Finding the share of O replaced by S that gives CaO (rock salt) a set volume per atom

We want the share of O replaced by S at which the volume per atom of CaO (rock salt) reaches 21.915 Å³, within 0.400 Å³. revPBE+D3(BJ) calculations in Quantum ESPRESSO 7.5 answer this. Our data set gives results at 0, 25, 50, 75 and 100 % only.

We start at 25 %. The result is 16.157 Å³.

The value is too low. One run does not show which way to go, so we try 0 %. It gives 13.629 Å³.

The linear estimate from the last two runs is about 82 %. The nearest setting we can use is 75 %. The result is 20.358 Å³.

Fit a straight line to the last two points. It predicts the target at about 92 %. At 100 %, the nearest setting, we obtain 22.067 Å³.

That is close enough to 21.915 Å³, and we stop here after four runs.

Each run from the steps above has one row in the table. The rows follow the order of the runs.

```
share replaced (%)	volume per atom (Å³)
25	16.157
0	13.629
75	20.358
100	22.067
```